The target is a volume per atom of 10.925 Å³ for ZrHfO4 (P-4m2), with a tolerance of 0.010 Å³. Runs with PBEsol in VASP are made at different values of the strain along [110] under uniaxial stress until it is met. Runs can be carried out at -1.6, -0.8, 0, +0.8 and +1.6 %, and at no other setting.

The first setting tried is -1.6 %. It gives 10.845 Å³. So far the value is too low. The relevant fact is that stretching a crystal usually gives it more volume. Accordingly, 0 % is tried next. Its result is 10.943 Å³. The results at -1.6 % and 0 % bracket the target. A run at -0.8 %, which lies between them, gives 10.893 Å³. The search ends without a setting inside the tolerance. The target of 10.925 Å³ falls between the results for the adjacent settings -0.8 % and 0 %. The better of these is 0 %, which gives 10.943 Å³. Interpolating linearly between them gives roughly -0.29 %.

The complete sequence of runs is given in the table that follows.

| strain (%) | volume per atom (Å³) |
|---|---|
| -1.6 | 10.845 |
| 0 | 10.943 |
| -0.8 | 10.893 |